The band gap of crystals of two elements and a search for a target value

Using GPAW with rSCAN, the band gap is calculated for one candidate at a time, to find which of 8 crystals of two elements has a value of 1.7 eV, within 0.2 eV. For the relaxation of the crystal structures, LDA was used, a different method from the one behind these values. Each candidate's mean atomic mass is known in advance and appears in the table below.

```json
[
  {"candidate": "SiSn", "structure": "wurtzite", "mean atomic mass (u)": 73.40},
  {"candidate": "TiO2", "structure": "I4_1/amd", "mean atomic mass (u)": 26.62},
  {"candidate": "LiZn", "structure": "Fd-3m", "mean atomic mass (u)": 36.16},
  {"candidate": "Ti3Pb", "structure": "P6_3/mmc", "mean atomic mass (u)": 87.70},
  {"candidate": "SnO2", "structure": "P4_2/nmc", "mean atomic mass (u)": 50.24},
  {"candidate": "SiSn", "structure": "CsCl type", "mean atomic mass (u)": 73.40},
  {"candidate": "Al2O3", "structure": "R-3c", "mean atomic mass (u)": 20.39},
  {"candidate": "ZrO2", "structure": "P4_2/nmc", "mean atomic mass (u)": 41.07}
]
```

Among crystals of two elements, the band gap has mostly been found to decrease as the mean atomic mass becomes higher in earlier results, so this helped decide which candidate to try next.

1. The search starts with Ti3Pb, which gives 0.0 eV.
2. The value is too low. The next choice is therefore SiSn (wurtzite), which has a lower mean atomic mass of 73.40 u, and its result is 0.5 eV.
3. The last two results give a straight line. The target lies at a mean atomic mass of about 39.08 u. Of the candidates left, ZrO2 is closest (41.07 u). It gives 4.6 eV.
4. The value is too high. The next choice is therefore SnO2, which has a higher mean atomic mass of 50.24 u, and its result is 1.8 eV.

This is within the tolerance of the target, so this crystal is the one that was looked for.